**Finding a target band gap among crystals that contain sulfur**

Among 16 crystals that contain sulfur, one with a band gap of 3.19 eV, within 0.10 eV, is sought. Calculations use HSE06 in VASP 6.6.1, for one candidate at a time. The crystal structures had been relaxed with r2SCAN before these calculations. The known mean atomic mass of the candidates is as follows.

| candidate | mean atomic mass (u) |
|---|---|
| Mg5Se4S (Immm) | 46.95 |
| MgZn7Se2S6 (P3m1) | 52.02 |
| Ag6AsPS6 (R3) | 67.53 |
| InAgS2 (I-42d) | 71.70 |
| MgNb2S4 (Pnnm) | 48.34 |
| CaMgS2 (P4/mmm) | 32.13 |
| Cd3HgTe2S2 (P3m1) | 107.14 |
| Cd3Te2S (P3m1) | 104.08 |
| Cu2ZnSnS4 (Aem2) | 54.93 |
| InTlTeS4 (I-4) | 82.15 |
| Cu2HgGeSeS3 (Cm) | 71.93 |
| Cu4Hg2GeSnS8 (Amm2) | 68.95 |
| Cd2SeS (C2) | 83.96 |
| Cu2TeS (I-42d) | 71.69 |
| MgCdS2 (P-4m2) | 50.21 |
| MgS (rock salt) | 28.18 |

Earlier results for crystals that contain sulfur show that those with a higher mean atomic mass mostly have a smaller band gap. This guides the choice of candidate. First comes InTlTeS4. Its result is 1.91 eV. Too low. The next candidate should have a lower mean atomic mass. Cu2ZnSnS4, at 54.93 u, gives 0.00 eV. The result for Cu2ZnSnS4 moved away from the target. This goes against the rule of thumb. So the mean atomic mass is not all that counts. The search goes on. Since the result is too low, MgS comes next. Its mean atomic mass of 28.18 u is lower. The calculation gives 3.79 eV. From the last two results, a linear estimate gives a mean atomic mass of about 32.41 u. Among the remaining crystals, CaMgS2 is nearest, at 32.13 u. The calculation gives 3.11 eV. The crystal matches the target within the tolerance. The search ends.